### Biaxial strain in the (0001) plane as a control on the density of Co7Rh3 (P3m1)

Using PBEsol in VASP 6.6.1, we look for the biaxial strain in the (0001) plane that brings the density of Co7Rh3 (P3m1) to 10.23 g/cm³, within 0.03 g/cm³. The answer has to come from a fixed set of settings, because runs are possible only at -2, -1, 0, +1 and +2 %.

We start with +2 % and obtain 10.11 g/cm³. The value so far is too low. Since stretching a crystal usually lowers its density, we move to 0 %, which gives 10.39 g/cm³. If we draw a straight line through the last two results, it hits the target near +1.1 %. At +1 %, the nearest setting, we obtain 10.25 g/cm³. The result matches 10.23 g/cm³ within the tolerance, which ends the search.